Calculations with PET-MAD-S 1.6, performed in UPET, were used to establish at which share of Ge replaced by Si the maximum zone-centre vibration frequency of Ge (diamond) came to 402 cm⁻¹ within a tolerance of 4 cm⁻¹. The calculations were restricted to 0, 37.5, 50, 87.5 and 100 %, and no other settings were available.

Starting at 100 %, the calculation gave a value of 510 cm⁻¹. Because the opening run sat at an extreme of the range and its result exceeded the target, the search continued from the one side left open. Setting 87.5 % was tried next and yielded 499 cm⁻¹. The direction of the last step was correct, but the target had not yet been reached. A run at 37.5 % gave 400 cm⁻¹. This met the target of 402 cm⁻¹ within the tolerance, and no further runs were made.